Our task is to find, among 11 crystals of four elements, a crystal whose band gap is 4.0 eV, within 0.2 eV. Each candidate is calculated in turn with PBE0, using VASP. Before these calculations, the structures were relaxed with a different method, LDA. For every candidate the mean atomic mass is known beforehand, and we list it below.

```
candidate   structure  mean atomic mass (u)
Sc2AlInO6          R3                  32.8
Cs2AgBiF6       Fm-3m                  69.7
ZrTiPb2O6        Amm2                  64.9
HfSiSnO6           P2                  46.8
GaInAg2Te4       Fmm2                 113.8
Cd4TeSe2S          Pm                  95.9
ScAl2InO6          R3                  31.0
Sr2HfTiO6        P4mm                  49.8
Cs2TlBiF6       Fm-3m                  79.3
BaSrHf2O6        Amm2                  67.8
Sc2AlIn3N6       P31m                  45.4
```

We let earlier results for crystals of four elements guide the choice. In those, a higher mean atomic mass mostly came with a smaller band gap.

1. First we calculate GaInAg2Te4 and find 1.3 eV.
2. The result is below the target. We therefore try BaSrHf2O6, with a lower mean atomic mass of 67.8 u, and obtain 6.0 eV.
3. By a straight-line estimate, we want a mean atomic mass of about 87.4 u. The remaining candidate closest to this is Cs2TlBiF6, at 79.3 u, and it gives 4.1 eV.

This crystal meets the requirement, which completes the search.